### Crystals of two elements screened for density

Target: a density of 6.69 g/cm³, within 0.30 g/cm³. Candidates: 10 crystals of two elements. Method: MS2 in VASP 6.6.1, one candidate per run. The following table lists the candidates with their mean atomic masses, which are known beforehand.

```json
[
  {"candidate": "InTe (rock salt)", "mean atomic mass (u)": 121.2},
  {"candidate": "PbSe (CsCl type)", "mean atomic mass (u)": 143.1},
  {"candidate": "CuPd (R-3m)", "mean atomic mass (u)": 85.0},
  {"candidate": "CuO (wurtzite)", "mean atomic mass (u)": 39.8},
  {"candidate": "ZnS (wurtzite)", "mean atomic mass (u)": 48.7},
  {"candidate": "TaS2 (CdI2 type)", "mean atomic mass (u)": 81.7},
  {"candidate": "KCl (rock salt)", "mean atomic mass (u)": 37.3},
  {"candidate": "CuO (CsCl type)", "mean atomic mass (u)": 39.8},
  {"candidate": "WC (WC type)", "mean atomic mass (u)": 97.9},
  {"candidate": "InPd (CsCl type)", "mean atomic mass (u)": 110.6}
]
```

In earlier results for crystals of two elements, mean atomic mass and density mostly increase together. Candidates are chosen accordingly. The first candidate is ZnS. Its density comes out as 4.14 g/cm³. Too low. Moving to a higher mean atomic mass, the next run is TaS2 (mean atomic mass 81.7 u), with a result of 6.63 g/cm³. With this result the target of 6.69 g/cm³ is met. This is the crystal sought.